Which biaxial strain in the (0001) plane gives the wanted in-plane stress for SiC (R3m)

At which biaxial strain in the (0001) plane does the in-plane stress of SiC (R3m) equal 10.85 GPa, within 1.00 GPa? Calculations with PBEsol in the unnamed plane-wave code settle it. Settings are fixed in advance. They are -2, -1, +1 and +2 %, and runs are possible at these only.

The search starts at +1 %. The result is 5.72 GPa.

So far the result is too low. Since more stretching needs more tensile stress, the search moves to +2 %. That run gives 10.97 GPa.

That is close enough to 10.85 GPa. No further runs are needed.

Interpolated between the runs, the value would be exactly 10.85 GPa at about +1.98 %.